# A survey of crystals of space group P6/mmm for a prescribed density

The aim here is to identify, among 10 crystals of space group P6/mmm, a crystal whose density equals 6.75 g/cm³ within 0.20 g/cm³. Candidates are calculated one after another with PBEsol in SIESTA 5.4.2. For each candidate, the mean atomic mass is already available and is listed below.

| candidate | mean atomic mass (u) |
|---|---|
| In2Bi | 146 |
| Li3N | 9 |
| ZrB2 | 38 |
| Zr4Al3 | 64 |
| NaSb3O9 | 41 |
| ScH2Cl | 21 |
| YH2Cl | 32 |
| LaH2Cl | 44 |
| LaPt5 | 186 |
| LaGe2 | 95 |

The choice is guided by a trend in earlier results for crystals of space group P6/mmm: those with a higher mean atomic mass mostly show a higher density.

1. LaPt5 is calculated first and gives 16.88 g/cm³.
2. Since the value exceeds the target, the next candidate should have a lower mean atomic mass. The choice falls on LaH2Cl (44 u), which gives 3.62 g/cm³.
3. The last two results, joined by a straight line, point to a mean atomic mass of about 78 u. This is best matched among the remaining candidates by Zr4Al3 (64 u), for which the value is 5.48 g/cm³.
4. A straight line through the last two results places the target at a mean atomic mass of about 78 u. Of the remaining candidates, LaGe2 comes closest, with 95 u, and gives 6.67 g/cm³.

This identifies the crystal sought, and the search concludes after four runs.